For VRuO4 (Cmmm), the aim is a mean nearest-neighbour distance of 1.9072 Å within 0.0010 Å, reached by varying the biaxial strain in the (001) plane. The runs use PBEsol in VASP 6.6.1. Runs can be carried out at -1, -0.5, 0, +0.5 and +1 %, and at no other setting.

The opening run is made at +1 % and gives 1.9115 Å. It is known that stretching a crystal usually moves its atoms apart. As the result so far is too high, the search moves to 0 %, where the value is 1.9013 Å. By a linear estimate through the last two points, the target lies at about +0.58 %. The next run therefore uses +0.5 % and gives 1.9066 Å. With the result inside the tolerance, the search is complete after three runs.